Calculations with PBEsol in Quantum ESPRESSO were used to determine the pressure for which BeSO4 (I-4) reaches a Young's modulus of 107.8 GPa, within 4.0 GPa. The available runs are restricted to 0, 4, 8, 12 and 16 GPa, and intermediate settings were not computed.

The first run, at 0 GPa, gives 74.3 GPa. With the first run at an extreme setting giving too low a value, there was only one way to go, and 8 GPa was run next, giving 109.3 GPa. This lies within the tolerance around the target of 107.8 GPa, so the search ends after two runs.